Screening of crystals of space group Pmn2_1 that contain sulfur for a target band gap

The aim was to identify, among 11 crystals of space group Pmn2_1 that contain sulfur, a crystal whose band gap equals 0.801 eV to within 0.090 eV. Calculations at the PBEsol level were run with GPAW for one candidate at a time.

Values of formation energy from earlier calculations are collected below for all candidates.

```
candidate  formation energy (eV/atom)
Sb2SeSI2                       -0.426
CdAg2GeS4                      -0.355
MgZn2S3                        -1.017
Zn2GaAgS4                      -0.668
AlAuSeS                        -0.412
Li3PS4                         -0.952
MgPb2S3                        -0.810
Ga2TeS                         -0.372
GaInSeS                        -0.510
La2SeSO                        -2.651
CuSbS2                         -0.221
```

The selection is guided by earlier results for crystals of space group Pmn2_1 that contain sulfur, in which a higher formation energy mostly went with a smaller band gap.

A first calculation for CuSbS2 gave 0.000 eV. The value falls short of the target. Accordingly, MgPb2S3, whose formation energy is lower at -0.810 eV/atom, was calculated next and yielded 0.817 eV. The target of 0.801 eV is thus met within the tolerance, and the search is concluded after two runs.